Among 16 films that contain aluminium, one with a band gap of 1.03 eV to within 0.08 eV was sought. Candidates were calculated one at a time with r2SCAN in VASP. Each candidate's mean nearest-neighbour distance has been obtained in earlier calculations. The values are summarised in the following table.

| candidate | crystal structure | film | mean nearest-neighbour distance (Å) |
|---|---|---|---|
| Al2InBi2As(010) | Cm | 8.9 Å | 2.5842 |
| InAlN2(010) | Pna2_1 | 16.6 Å | 1.9298 |
| Al2InSb3(010) | Imm2 | 13.3 Å | 2.6903 |
| Al3AsPN(010) | Imm2 | 7.4 Å | 2.1131 |
| Al3Ir(11-20) | R-3m | 4.3 Å | 2.5806 |
| AlAs(11-20) | wurtzite | 6.0 Å | 2.4259 |
| AlGaPN(11-20) | P3m1 | 5.2 Å | 1.9806 |
| AlGa2Sb2As(11-20) | P3m1 | 6.4 Å | 2.5508 |
| Al4AsP3(010) | Cm | 5.9 Å | 2.3463 |
| TaAlSiC(11-20) | R3m | 9.1 Å | 2.1538 |
| AlCuAg2(010) | Cm | 4.4 Å | 2.6125 |
| Ti3Al2Ga(100) | C2/m | 16.9 Å | 2.7729 |
| AlCuS2(110) | I-42d | 7.4 Å | 2.2145 |
| AlGa5N6(10-10) | P31m | 14.3 Å | 1.8972 |
| AlCu(11-20) | WC type | 5.5 Å | 2.4689 |
| AlPt(001) | P2_13 | 4.9 Å | 2.5023 |

For films that contain aluminium, earlier results indicate that the band gap is mostly smaller where the mean nearest-neighbour distance is larger. This relation was used to choose candidates. The first candidate is AlGa5N6(10-10), with a calculated band gap of 2.48 eV. Too high. A crystal with a larger mean nearest-neighbour distance is chosen, AlAs(11-20) (2.4259 Å), and gives 1.38 eV. From a straight line through the two most recent results, the target corresponds to a mean nearest-neighbour distance of roughly 2.5941 Å. The nearest remaining candidate, Al2InBi2As(010) (2.5842 Å), gives 0.98 eV. This matches 1.03 eV within the tolerance, and the search ends with this crystal.